Using PET-OMAD-S in UPET 0.3.1, we calculate the volume per atom of CdSe (zinc blende) at several settings of the biaxial strain in the (001) plane, looking for the one that gives 28.10 Å³ within 0.02 Å³. Runs are available at -1, -0.5, 0, +0.5 and +1 % and at no other settings.

We start at -0.5 % and get 28.07 Å³.
It helps to recall that stretching a crystal usually gives it more volume. With the value too low, this points us toward 0 %, which gives 28.15 Å³.
This search does not succeed. The neighbouring settings -0.5 % and 0 % give results on either side of the target of 28.10 Å³, but both are outside the tolerance. The closer result belongs to -0.5 %, at 28.07 Å³. Joining the two results with a straight line, we would expect the target at about -0.31 %.